# A screen of crystals of two elements by density

Which of 12 crystals of two elements has a density of 6.632 g/cm³, within 0.500 g/cm³? The density is calculated for one candidate at a time, with SCAN in VASP.

The candidates and their known values of the mean atomic mass are given below.

```
candidate	structure	mean atomic mass (u)
CsBr	rock salt	106
RhW	WC type	143
TaC	rock salt	96
ZnO	rock salt	41
GaAs	wurtzite	72
TiCu	WC type	56
Ge5C3	P-43m	50
TaRh	P4/nmm	142
NiAs	NiAs type	67
Ag2O	Pn-3m	77
PtRh	P4/nmm	149
AlRh	CsCl type	65
```

Earlier results for crystals of two elements show that those with a higher mean atomic mass mostly have a higher density. This guides the choice of candidates.

Calculating RhW first gives a density of 16.572 g/cm³. To bring the value down, the search moves to a lower mean atomic mass. With 65 u, AlRh is chosen, and it gives 8.300 g/cm³. Next comes Ge5C3, whose mean atomic mass of 50 u is closest to the linear estimate of 49 u. Its result is 5.699 g/cm³. A linear estimate from the last two results places the target near a mean atomic mass of 55 u. The closest remaining candidate is TiCu (56 u), which yields 6.603 g/cm³. This crystal meets the target within the tolerance, which ends the search after four runs.